Calculations with rVV10 in the unnamed plane-wave code search 8 crystals of space group P6_3mc for a band gap of 0.85 eV, within 0.04 eV. One candidate is calculated at a time.

The following table shows the volume per atom for each candidate, taken from earlier calculations.

| candidate | volume per atom (Å³) |
|---|---|
| ZrS2 | 23.351 |
| GaSe | 25.693 |
| SnS2 | 23.655 |
| WS2 | 18.509 |
| MoS2 | 18.315 |
| PtS2 | 19.830 |
| AlSe | 25.721 |
| VS2 | 17.855 |

Earlier results for crystals of space group P6_3mc suggest a rule. A larger volume per atom mostly comes with a larger band gap. Candidates were chosen with this in mind. VS2 is calculated first. Its band gap comes out as 0.00 eV. This is too low. A crystal with a larger volume per atom is next. This is SnS2, with a volume per atom of 23.655 Å³. It gives 0.84 eV. This crystal is the one sought. The search needed two runs in total.